## Target substitution energy in point defects in crystals that contain aluminium

Goal: find one of 8 point defects in crystals that contain aluminium with a substitution energy of 1.942 eV, within 0.100 eV. Candidates are calculated one by one with PBE in VASP. The table lists the distance to the site's neighbours of each candidate from earlier calculations.

```
candidate   crystal structure                                                                defect  mean distance to neighbours (Å)
AlIn2AsP2                P3m1  Zn-doped, +1.5% biaxial strain in the (0001) plane, cell of 24 atoms                             2.50
AlInS3                    R3c                                            Ge-doped, cell of 30 atoms                             2.57
Al4SbAsP2               P-42m                                            Se-doped, cell of 32 atoms                             2.59
Mg2Al3GaO8               C2/m                                            Zn-doped, cell of 28 atoms                             2.09
TiAl5CoMo              P4/mmm                                             V-doped, cell of 32 atoms                             2.77
Al3InC3                 P-6m2                                            Pb-doped, cell of 28 atoms                             2.24
AlGa3O6                    Cm                                             N-doped, cell of 30 atoms                             1.90
AlInCdO4                 Imma                                            Cu-doped, cell of 28 atoms                             2.16
```

Among point defects in crystals that contain aluminium, a larger distance to the site's neighbours mostly goes with a lower substitution energy. Earlier results show this, and the search uses it.

We start with Ge-doped AlInS3. It gives 1.241 eV. The result is below the target. Next is Zn-doped AlIn2AsP2, whose distance to the site's neighbours is smaller, at 2.50 Å. It gives 1.235 eV. The result for Zn-doped AlIn2AsP2 moved away from the target, against the rule of thumb. So distance to the site's neighbours is not all that counts. The search goes on. With the result too low, Cu-doped AlInCdO4 is chosen next for its smaller distance to the site's neighbours of 2.16 Å. It gives 1.877 eV. The search is complete. This is the crystal it was looking for.